**Search over biaxial strain in the (001) plane for a wanted mean nearest-neighbour distance of Ge2TeS (Cm)**

At which biaxial strain in the (001) plane does the mean nearest-neighbour distance of Ge2TeS (Cm) reach 2.6425 Å within 0.0010 Å? Determined by calculations with PBE in CP2K 2026.2. The available settings are limited to -2, -1, 0, +1 and +2 %.

At 0 %: 2.6330 Å. The result is too low, but a single run does not give the direction. At -1 %: 2.6386 Å. The last two runs, joined by a straight line, put the target near -1.7 %. At -2 %, the closest setting available: 2.6419 Å. The search is complete after three runs, as this result lies within tolerance.